We seek the share of P replaced by As at which the bulk modulus of GaIn3P4 (Amm2) comes to 74 GPa, within 1 GPa. Each run is a calculation with MACE-MPA-0+D3(BJ) in MACE 0.3.16. The settings open to calculation are 0, 25, 50, 75 and 100 %.

The search starts at 50 %, where the value is 66 GPa. The result lies below the target. A single run cannot reveal the trend, so the next run is at 25 %. The value there is 70 GPa. The last step went the right way but not far enough. The next run, further on at 0 %, gives 74 GPa. The tolerance is satisfied. The search therefore ends.